For Pd3Pt2Ge2Sn3 (P3m1), the question is what pressure gives a density of 9.808 g/cm³, within 0.050 g/cm³. Runs at different settings were calculated in MACE with MACE-MPA-0. Only a fixed set of settings is available for the runs, namely 0, 2, 4 and 6 GPa.

The first run, at 0 GPa, gives 9.668 g/cm³. Because pressure raises the density, and the value at this point is too low, it makes sense to move to 4 GPa. This run gave 10.130 g/cm³. Drawing a straight line through the last two results puts the target at about 1.2 GPa. The closest available setting is 2 GPa, and there the value is 9.911 g/cm³. The target of 9.808 g/cm³ lies between the results for 0 GPa and 2 GPa, which are neighbouring settings, but neither result is within the tolerance. The closest is 2 GPa, with 9.911 g/cm³. A straight line between the two results reaches the target at about 1.2 GPa.